Task: set the biaxial strain in the (010) plane so that the band gap of WMoO6 (Pmn2_1) is 3.173 eV, within 0.020 eV. Method: HSE06@PBE. Program: GPAW. Before these calculations, the structures had been relaxed with r2SCAN+rVV10. Runs are possible only at -1, 0, +1 and +2 %.

Run 1 is at 0 %. It gives 2.997 eV. Below the target. One point gives no direction. Second run at +1 %: 3.164 eV. The result is close enough to the target. No further run is needed.